**Screening crystals of space group Cm for a target volume per atom**

My aim is a crystal among 8 crystals of space group Cm with a volume per atom of 24.755 Å³, give or take 0.400 Å³. I run PET-MAD-S 1.6 calculations in UPET for one candidate after another.

The candidates are listed below with their known values of mean atomic mass.

```
candidate     mean atomic mass (u)
ZnCd5TeSe5                   95.82
Al4InSb2P3                   55.92
Sc5InN6                      35.30
TaNb5Sb6                    114.67
Al2In2As3P                   67.42
ScGa2In3N6                   51.08
Al5In2SbAsP5                 51.15
Al4As3F3                     38.97
```

For crystals of space group Cm, the volume per atom is mostly larger where the mean atomic mass is higher, according to earlier results. This guided my choice. Starting with Al5In2SbAsP5, I get 23.375 Å³ for the volume per atom. The value is below the target. I therefore chose Al4InSb2P3, with its higher mean atomic mass of 55.92 u, and got 24.853 Å³. This crystal meets the target of 24.755 Å³, and I stopped the search here.